The aim is to find the biaxial strain in the (010) plane at which HfO2 (Pca2_1) has a static permittivity of 23.1, within 0.2. The static permittivity is calculated with PBEsol in VASP. For this search, runs are limited to 0, +0.8, +1.6 and +2.4 %.

At 0 %, the first calculation yields 21.4. The first run used the outermost setting and gave a value that is too low. Only settings on one side remain, so the next run uses +0.8 %. It gives 22.1. By a linear estimate through the last two points, the target lies at about +1.94 %. The next run uses +1.6 % and yields 23.2. The result matches 23.1 within the tolerance. The search ends here.